The question was at which thickness of a film with (001) faces the work function of NbC (rock salt) reached 3.476 eV, within 0.020 eV. I answered it with calculations using PBE in CP2K 2026.2. Only the settings 4.5, 6.7, 9 and 11.2 Å were available for runs, so I could not check anything in between.

My first run was at 9 Å. It gave 3.792 eV. This was too high. With only one result I could not tell which way to move, so the second run was at 6.7 Å, giving 3.737 eV.

The result had moved toward the target without reaching it, so I pushed on to 4.5 Å and got 3.486 eV. With that run inside the tolerance, the search was complete after three runs.